Screening point defects in crystals that contain selenium for a chosen change in volume per atom

Which of 16 point defects in crystals that contain selenium has a change in volume per atom of 0.8 %, within 0.1 %? I calculated the change in volume per atom with PBE+D3(BJ) in the unnamed plane-wave code, one candidate at a time.

I start from the distances to the site's neighbours obtained in earlier calculations, which the table below gives for each candidate.

| candidate | crystal structure | defect | mean distance to neighbours (Å) |
|---|---|---|---|
| WMoTe2Se2 | P3m1 | Sc-doped, cell of 24 atoms | 2.721 |
| Pt4TeSe6S | P3m1 | Cl-doped, cell of 48 atoms | 2.589 |
| Zr3Se4S2 | P-3m1 | P-doped, cell of 36 atoms | 2.549 |
| WMo3Se3S5 | Cm | Sb-doped, cell of 24 atoms | 2.606 |
| Ga4Te3Se | P-3m1 | Sb-doped, cell of 48 atoms | 2.608 |
| GaIn3TeSe3 | P3m1 | S-doped, cell of 32 atoms | 2.533 |
| SiSe2 | Ibam | Cl-doped, cell of 36 atoms | 2.337 |
| Ga3InSe4 | P3m1 | Sb-doped, cell of 32 atoms | 2.836 |
| NbWSe4 | P-6m2 | 6.25% Cl | 2.483 |
| Sn2TeSeS2 | P3m1 | As-doped, cell of 36 atoms | 2.693 |
| ZrSnSe4 | P-3m1 | 11.1% In | 2.780 |
| InSe | R3m | Sn-doped, cell of 28 atoms | 2.788 |
| GaIn3Se4 | P3m1 | Br-doped, cell of 32 atoms | 2.821 |
| ZrHfSe2S2 | P3m1 | 11.1% In, +2.4% biaxial strain in the (0001) plane | 2.720 |
| Ga2In2TeSe3 | P3m1 | Si-doped, cell of 32 atoms | 2.445 |
| TaMoSe2S2 | P-6m2 | As-doped, cell of 24 atoms | 2.598 |

Among point defects in crystals that contain selenium, earlier results show that those with a larger distance to the site's neighbours mostly have a larger change in volume per atom. I used this to guide the choice. The first candidate is Br-doped GaIn3Se4, and its change in volume per atom comes out as 0.3 %. Since the result is too low, the next candidate has a larger distance to the site's neighbours. I chose Sb-doped Ga3InSe4 (2.836 Å), which gives 0.8 %. I therefore take this crystal as the answer to the search, after two runs in total.